Candidates: 10 crystals that contain selenium. Wanted: a minimum direct gap of 0.93 eV, tolerance 0.05 eV. The minimum direct gap is computed candidate by candidate with TASK in GPAW. The crystal structures were relaxed beforehand with PBE+D3(BJ). Known mean atomic mass of each candidate:

| candidate | structure | mean atomic mass (u) |
|---|---|---|
| W2Se3S | P2/m | 106 |
| GaSe | R3m | 74 |
| Bi2Se3 | R-3m | 131 |
| W4Se7S | P3m1 | 110 |
| GeSn3Se8 | P-3m1 | 88 |
| Ta3SeI7 | P6_3mc | 137 |
| BiSbTe2Se | R3m | 133 |
| InSe | C2/m | 97 |
| HfSe2 | Pa-3 | 112 |
| Ga4Se3S | P3m1 | 68 |

The search relies on earlier results for crystals that contain selenium. In these, the minimum direct gap is mostly smaller where the mean atomic mass is higher.

1. First: W2Se3S. Result: 1.54 eV.
2. That is too high. Next comes a crystal with a higher mean atomic mass: BiSbTe2Se, at 133 u. It gives 0.49 eV.
3. The result is below the target. HfSe2 has a lower mean atomic mass (112 u) and is tried next. It gives 0.92 eV.

This is the crystal that was looked for. The search ends here.